## Screening crystals of space group Pmm2 by maximum zone-centre phonon frequency without LO shift

The aim was to find which of 14 crystals of space group Pmm2 had a maximum zone-centre phonon frequency without LO shift of 590.23 cm⁻¹, within 20.00 cm⁻¹. The maximum zone-centre phonon frequency without LO shift was calculated for one candidate at a time with SevenNet-0 in SevenNet.

Values of mean nearest-neighbour distance for all candidates were available from earlier calculations and are tabulated below.

```
candidate	mean nearest-neighbour distance (Å)
Sr2NbBiO6	2.1077
HfTiW2Si4	2.5926
LiMn2InO4	2.1899
ScTaGe2O6	1.9392
VWSiN	2.2152
MgHf2Nb	2.9892
CaZr2PbO6	2.1074
Al4SbAsP2	2.4320
CaHf2PbO6	2.1032
Ti2TaNbN4	2.1550
TiSnPb2Se6	2.6034
Zr2TaNbN4	2.2372
CaTi2PbO6	1.9731
Si5Ge3	2.3928
```

Earlier data on crystals of space group Pmm2 linked a larger mean nearest-neighbour distance with a lower maximum zone-centre phonon frequency without LO shift in most cases. This relation, limited to crystals of space group Pmm2, directed the search.

The first candidate was TiSnPb2Se6, with a calculated maximum zone-centre phonon frequency without LO shift of 382.38 cm⁻¹. Since the value fell short of the target, Zr2TaNbN4 was chosen for its smaller mean nearest-neighbour distance of 2.2372 Å. Its result was 596.85 cm⁻¹. This was the crystal sought, and the search for 590.23 cm⁻¹ ended after two runs.